## Searching crystals that contain oxygen for a wanted minimum direct gap

This entry records a search among 10 crystals that contain oxygen for a minimum direct gap of 1.1 eV, within 0.1 eV. I run PBE in VASP for one candidate at a time. For reference, here is the formation energy of every candidate from earlier calculations.

| candidate | structure | formation energy (eV/atom) |
|---|---|---|
| ZnPb2O3 | Immm | -0.975 |
| SiO2 | I4_1/amd | -2.570 |
| Cu3AgSO | R3m | -0.247 |
| KAs4IO6 | P6/mmm | -1.311 |
| VGaO4 | Pmc2_1 | -1.982 |
| LuY2ScO6 | P3m1 | -3.513 |
| La2LuScO6 | P4/mmm | -3.275 |
| V2Zn2O7 | C2/m | -2.033 |
| Ag2O3 | Fdd2 | -0.006 |
| Zr2HfGeO8 | P-4m2 | -2.860 |

The choice is guided by earlier results for crystals that contain oxygen, where a higher formation energy has mostly come with a smaller minimum direct gap.

I start with KAs4IO6, which gives 2.8 eV. That is too high, so I take a crystal with a higher formation energy: Cu3AgSO, with -0.247 eV/atom. It gives 1.1 eV. This is the crystal I was looking for.